Screening crystals that contain niobium for a target Young's modulus

This entry searches 12 crystals that contain niobium for one with a Young's modulus of 78.4 GPa, within 10.0 GPa. Each candidate is calculated in turn with PET-MAD-S 1.6 in UPET 0.3.1.

Here are the candidates together with their formation energy, as found in earlier calculations.

| candidate | structure | formation energy (eV/atom) |
|---|---|---|
| Nb2W3 | C2/m | -0.04 |
| Ti2NbSi2Ge | P2/m | -0.45 |
| HfNb3N4 | P-6m2 | -1.49 |
| TiNbCN | C2/m | -1.27 |
| Ta2NbCN2 | Amm2 | -1.02 |
| Hf2Nb3N5 | R-3m | -1.48 |
| Nb3GeSnC3 | Pm | 0.29 |
| TiNbAl5Cu | P4/mmm | -0.32 |
| ZrNbMo2 | P2/m | 0.05 |
| TaNbCN | Cm | -0.92 |
| Nb3Mo2N5 | R-3m | -0.73 |
| TiNbPtRu | P4mm | -0.64 |

Among crystals that contain niobium, a higher formation energy has mostly gone with a lower Young's modulus in earlier results. That is a useful guide for picking the next candidate.

Starting with TaNbCN, the calculation gives 396.9 GPa.

To bring the value down, a crystal with a higher formation energy is needed. Nb3GeSnC3, with a formation energy of 0.29 eV/atom, gives 81.2 GPa.

So this is the crystal in question, and the search stops after two runs.